Among 9 crystals of three elements, the aim is to find one with a band gap of 2.8 eV, within 0.1 eV, calculating one candidate at a time with LDA+U in Elk. All calculations start from structures relaxed earlier with PBEsol. Listed below is the mean atomic mass of each candidate, which is already known.

\begin{tabular}{lrr}
\hline
candidate & structure & mean atomic mass (u) \\
\hline
KMgF3 & cubic perovskite & 24.1 \\
SnPbO3 & cubic perovskite & 74.8 \\
KZnF3 & cubic perovskite & 32.3 \\
KCdF3 & cubic perovskite & 41.7 \\
PbTiO3 & cubic perovskite & 60.6 \\
PbZrO3 & cubic perovskite & 69.3 \\
HfPbO3 & cubic perovskite & 86.7 \\
CuInS2 & P-4m2 & 60.6 \\
CdZnS2 & P-4m2 & 60.5 \\
\hline
\end{tabular}

For crystals of three elements, earlier results indicate that a higher mean atomic mass usually comes with a smaller band gap. The search uses this as a guide.

1. Starting with PbZrO3, the calculation gives 2.3 eV.
2. To bring the value up, the next candidate is PbTiO3, whose mean atomic mass is lower at 60.6 u. The result is 1.9 eV.
3. Moving away from the target, the result for PbTiO3 runs against the rule of thumb, and mean atomic mass evidently is not all that counts. The search goes on. Since the value is too low, a crystal with a lower mean atomic mass is chosen next. This is CdZnS2, with 60.5 u, and it gives 1.4 eV.
4. The result for CdZnS2 moved away from the target, against the rule of thumb, so mean atomic mass is not all that counts. The search continues. To bring the value up, the next candidate is KCdF3, whose mean atomic mass is lower at 41.7 u. The result is 2.8 eV.

With this result inside the tolerance, the search among crystals ends after four runs.